**Crystals that contain tin screened by density**

Here 8 crystals that contain tin are searched for a density of 8.94 g/cm³, within 0.20 g/cm³. PBEsol runs in the unnamed plane-wave code take them one after another.

For all candidates, the mean atomic mass is available beforehand:

```
candidate   structure  mean atomic mass (u)
SiGe2SnO8          C2                 35.00
Ge5SnN8            Pm                 42.42
BaZr2SnO6       I-42m                 53.45
Ba3Ti2SnO9       Cmm2                 51.36
ZnIn2SnO6       P-6m2                 50.97
Ir3RuSn4           R3                144.07
Ca3SnN          Pm-3m                 50.59
GeSnSb2Te5         Cm                119.21
```

For crystals that contain tin, a higher mean atomic mass has mostly come with a higher density in earlier results, and the choice uses this. The first candidate is Ge5SnN8. Its density comes out as 5.41 g/cm³. To bring the value up, the next candidate has a higher mean atomic mass: BaZr2SnO6 (53.45 u). It returns 6.29 g/cm³. Too low. A crystal with a higher mean atomic mass comes next: GeSnSb2Te5, at 119.21 u. It gives 6.37 g/cm³. Below target, so Ir3RuSn4 is chosen for its higher mean atomic mass of 144.07 u. It yields 13.99 g/cm³. In total, four runs were made. Following the rule that guided the search, the results point to a mean atomic mass between 119.21 u and 144.07 u. No untried candidate has a mean atomic mass there. The closest one was GeSnSb2Te5, at 6.37 g/cm³. This ends the search without a match.